## Finding a given ionisation energy among films that contain niobium

Which of 13 films that contain niobium comes to an ionisation energy of 7.09 eV, give or take 0.20 eV? To find out, r2SCAN calculations in the unnamed code are run for one candidate at a time.

The table below lists the mean nearest-neighbour distance for each candidate, taken from earlier calculations.

```
candidate      crystal structure    film  mean nearest-neighbour distance (Å)
LiNbO3(0001)                 R-3  18.9 Å                                 1.92
NbAlO4(100)                 P2_1  14.6 Å                                 1.87
NbVO4(110)                I4_1md   9.4 Å                                 1.90
NbP(110)                  I4_1md   8.2 Å                                 2.48
NbRuSb(110)         half-Heusler   8.7 Å                                 2.54
NbBiO4(110)               Cmc2_1   3.8 Å                                 1.95
GdNbO4(101)               I4_1/a  14.2 Å                                 1.94
Nb2O5(010)                  Pmmn   6.4 Å                                 1.86
MgNb2S4(001)                Pnnm   8.4 Å                                 2.43
NbN(110)                  I4_1md  17.5 Å                                 2.18
Nb4As3P(010)                  Cm   3.4 Å                                 2.46
NbVO5(010)                    Cm   7.4 Å                                 1.73
MgTaNbO6(100)            P-42_1m   7.1 Å                                 1.91
```

For films that contain niobium, earlier calculations indicate that where the mean nearest-neighbour distance is larger, the ionisation energy is mostly lower. This trend steers the search.

The calculation for NbN(110), the first candidate, yields an ionisation energy of 2.87 eV.

That is too low, so a crystal with a smaller mean nearest-neighbour distance is chosen next: NbVO5(010), whose mean nearest-neighbour distance is 1.73 Å. It gives 7.31 eV.

That is too high, so a crystal with a larger mean nearest-neighbour distance is chosen next: NbAlO4(100), whose mean nearest-neighbour distance is 1.87 Å. It gives 7.81 eV.

Contrary to the rule of thumb, NbAlO4(100) took the result further from the target, which shows that the mean nearest-neighbour distance does not decide the matter alone. The search goes on. Since the result lies above the target, the next candidate should have a larger mean nearest-neighbour distance. The crystal NbBiO4(110), with 1.95 Å, gives 7.21 eV.

The result lies within the allowed deviation from the target, and this crystal ends the search.